### Screening crystals of space group Immm that contain oxygen for a target shear modulus

To find which of 8 crystals of space group Immm that contain oxygen reaches a shear modulus of 60 GPa within 1 GPa, candidates are calculated in turn with rigid-ion Morse in LAMMPS.

The volume per atom of each candidate is already known from earlier calculations and is listed in the table below.

| candidate | volume per atom (Å³) |
|---|---|
| Mg4CoO5 | 9.533 |
| SrZn2O3 | 12.075 |
| TiSi2GeO8 | 9.117 |
| Si3GeO8 | 8.620 |
| Zr3GeO8 | 11.968 |
| Ti2GeSnO8 | 10.577 |
| SiGe3Sn4O16 | 10.498 |
| Mg4ZnO5 | 9.432 |

The search is guided by a trend seen in earlier results for crystals of space group Immm that contain oxygen, where a larger volume per atom mostly comes with a lower shear modulus.

1. The search starts with SiGe3Sn4O16. Its calculated shear modulus is 132 GPa.
2. As the result exceeds the target, we turn to a crystal with a larger volume per atom, namely Zr3GeO8 (11.968 Å³), which yields 116 GPa.
3. Since the last result is too high, SrZn2O3 is chosen next for its larger volume per atom of 12.075 Å³. The calculation gives 60 GPa.

This is the crystal the search was looking for, so no further candidates need to be checked.